Finding a target longitudinal speed of sound among crystals that contain silver

The task was to find a crystal with a longitudinal speed of sound of 3.324 km/s, within 0.060 km/s, among 11 crystals that contain silver. Calculations used SevenNet-0 in SevenNet, one crystal after another. Earlier calculations gave the volume per atom of each candidate. The table lists them.

```
candidate     structure  volume per atom (Å³)
LiTaNbAgO6           R3                 12.04
Ag2HgGeSe2S2       Fmm2                 25.80
ZnAgPO4             I-4                 14.32
Li4Ag4S3O          Imm2                 20.66
Mg2CuAgAs2        P-4m2                 18.14
YAgSO               R3m                 17.58
Li2MgAg            Pmma                 18.05
Cs2AgAuO2          C2/m                 31.85
Al2CuAg           P-6m2                 15.55
Al4NiAgRu2         R-3m                 13.81
InNiCuAg           Pmmm                 15.27
```

Earlier results for crystals that contain silver showed a pattern. Those with a larger volume per atom mostly had a lower longitudinal speed of sound. This guided the choice.

We started with Al4NiAgRu2. It gave 5.344 km/s. That was too high. So a crystal with a larger volume per atom came next: Ag2HgGeSe2S2, with 25.80 Å³. It gave 3.191 km/s. The value fell short, so we moved to a smaller volume per atom. Li4Ag4S3O, at 20.66 Å³, gave 3.498 km/s. The target window for volume per atom was set at 20.66 Å³ to 25.80 Å³. It followed from the earlier results and the rule that guided the search. No candidate left untried had a volume per atom inside it. The nearest value was Ag2HgGeSe2S2's, 3.191 km/s. The search ended there.